It is to be determined at which strain along [001] under uniaxial stress the density of ZnPt3 (Cu3Au type) reaches 18.45 g/cm³, within 0.01 g/cm³. This is answered by calculations with PBEsol in VASP. Runs are possible at the following settings only: 0, +1, +2 and +3 %.

Starting at 0 %, the first result is 18.58 g/cm³.

The next setting is +1 %, since the value so far is too high and stretching a crystal usually lowers its density. The run with +1 % returns 18.54 g/cm³.

From a linear estimate based on the last two results, the target is expected near +3.3 %. The closest setting that can be used is +3 %, where 18.45 g/cm³ is obtained.

With this result inside the tolerance, the search is complete after three runs.